Goal: among 8 crystals that contain calcium, find one whose band gap is 1.9 eV, allowing 0.1 eV either way. We run r2SCAN in GPAW 26.7.0 for one candidate at a time. We relaxed the structures with PBEsol first and then ran the calculations on them. We already have the mean atomic mass for each candidate, so we list it here:

| candidate | structure | mean atomic mass (u) |
|---|---|---|
| CaLiAlAg | F-43m | 45.47 |
| CaTe | rock salt | 83.84 |
| Na3CaYS4 | P-43m | 36.24 |
| CaSe | rock salt | 59.52 |
| BaCaTi2O6 | P4mm | 36.91 |
| Rb2CaH4 | I4/mmm | 30.72 |
| CaS | rock salt | 36.07 |
| KCaZrNbO6 | F-43m | 35.93 |

Earlier results for crystals that contain calcium show that those with a higher mean atomic mass mostly have a smaller band gap. We use that to pick the next candidate. The first candidate is Rb2CaH4, and its band gap comes out as 3.8 eV. Too high, so the next candidate should have a higher mean atomic mass. We take CaSe (59.52 u) and get 2.5 eV. That is too high, so we pick a crystal with a higher mean atomic mass next: CaTe, whose mean atomic mass is 83.84 u. It gives 1.9 eV. So this crystal matches within the tolerance, and the search stops here.